Using the unnamed code with PBEsol, a series of runs is made to locate the strain along [0001] under uniaxial stress at which the minimum direct gap of CoAgO2 (R-3m) matches 0.457 eV to within 0.006 eV. Calculations can be run only at the following settings: -0.75, 0, +0.75 and +1.5 %.

At +0.75 %, the starting point, the result is 0.379 eV. Since the result falls short of the target and one run alone cannot indicate the direction, a second run at 0 % is made. This gives 0.418 eV. Fitting a straight line to the last two results puts the target at roughly -0.75 %. The closest setting that can be used is -0.75 %, and it gives 0.457 eV. This is within tolerance of the target, so the search ends here.